I now ask what pressure brings the elastic constant C44 of Re (hcp) to 132.82 GPa, allowing a tolerance of 0.70 GPa. To find out, I carried out a series of PET-OMAD-S calculations in UPET 0.3.1. Calculations are available only at the following settings: 0, 2, 4 and 8 GPa.

At 8 GPa, the starting point, the result is 145.90 GPa. I began at one end of the range of settings, and the result there was too high. All remaining candidates lie on the opposite side, so the second run uses 2 GPa. It gives 134.99 GPa.

On a linear estimate from the last two runs, the target lies at about 0.8 GPa. The next run was therefore at 0 GPa, which is as close as the settings allow, and it gives 132.55 GPa. With this result inside the tolerance, no further runs are needed. The search took three runs.